Search over 16 crystals of two elements for a shear modulus of 109 GPa, to within 8 GPa. Calculations: PET-OMAD-S+D3(BJ) in UPET, one crystal at a time.

Mean nearest-neighbour distance for each candidate, from earlier calculations:

```
candidate    structure  mean nearest-neighbour distance (Å)
BAs        zinc blende                                 2.05
CdS        zinc blende                                 2.50
InAs          wurtzite                                 2.61
HfSe2             Pa-3                                 2.65
InAs       zinc blende                                 2.61
BeCl2        CdI2 type                                 2.23
BN         zinc blende                                 1.56
CuCl       zinc blende                                 2.26
AlAs          wurtzite                                 2.43
AlN          NiAs type                                 2.03
RuAs2             Pnnm                                 2.41
CdSe       zinc blende                                 2.61
InN        zinc blende                                 2.15
CdS           wurtzite                                 2.50
AlN           wurtzite                                 1.88
HfO2          P4_2/nmc                                 2.05
```

Earlier results for crystals of two elements show that those with a larger mean nearest-neighbour distance mostly have a lower shear modulus. Used this to choose the next candidate. For CuCl, taken first, the calculated shear modulus is 7 GPa. Result below target. Next candidate AlN (NiAs type), whose mean nearest-neighbour distance of 2.03 Å is smaller. It gives 204 GPa. A straight line through the last two results puts the target at a mean nearest-neighbour distance of about 2.14 Å. Nearest of those left is InN, at 2.15 Å, and it gives 51 GPa. Going to a smaller mean nearest-neighbour distance because the value is too low: BAs, mean nearest-neighbour distance 2.05 Å, result 111 GPa. Target reached: BAs gives 111 GPa. Done in four runs.